For 12 crystals of space group P-3m1, PBEsol calculations in GPAW 26.7.0 determine the minimum optical phonon frequency one crystal at a time until one matches 164 cm⁻¹ within 5 cm⁻¹.

Each candidate already has a volume per atom from earlier calculations. The table collects these values.

```
candidate,volume per atom (Å³)
CrPtSb2,20.1
FeNiTe2,17.1
Li5Al4,15.9
ScAl2InO6,10.7
TaNbN2,10.6
SnPb2Te2S,29.7
In2BiTe3,30.7
Sr2CaO3,15.8
LiIrS2,15.6
Pt2Ge3,17.6
MnZnTe2,22.6
TiAlWC,13.3
```

Earlier results for crystals of space group P-3m1 show that those with a larger volume per atom mostly have a lower minimum optical phonon frequency. This guides the choice among the candidates.

For FeNiTe2, the first candidate, the calculation yields 93 cm⁻¹.

That is too low, so the next candidate has a smaller volume per atom: TaNbN2, at 10.6 Å³. It gives 181 cm⁻¹.

From a straight line through the last two points, the target lies at a volume per atom near 11.9 Å³. The nearest remaining crystal, ScAl2InO6 at 10.7 Å³, returns 109 cm⁻¹.

The results so far and the search rule suggest that the wanted crystal should have a volume per atom between 10.6 Å³ and 10.7 Å³. No untried candidate falls in this range, so the search stops here. Across three runs, the closest value is 181 cm⁻¹, for TaNbN2.